Task: find the biaxial strain in the (0001) plane that brings the mean nearest-neighbour distance of Hg2SeS (P3m1) to 2.6080 Å (tolerance 0.0020 Å). Method: PBE, program: ABINIT 10.8.3. The calculations are restricted to the settings -2.4, -1.2, 0, +1.2 and +2.4 %.

Starting at +2.4 % gives 2.6500 Å. The last result is too high, and stretching a crystal usually moves its atoms apart. Accordingly, +1.2 % is tried next. It yields 2.6405 Å. A line through the last two points meets the target at about −2.9 %. The run at −2.4 %, the nearest setting, yields 2.6070 Å. The tolerance is met, so no further run is needed.

The complete sequence of runs is given in the following table.

| strain (%) | mean nearest-neighbour distance (Å) |
|---|---|
| 2.4 | 2.6500 |
| 1.2 | 2.6405 |
| −2.4 | 2.6070 |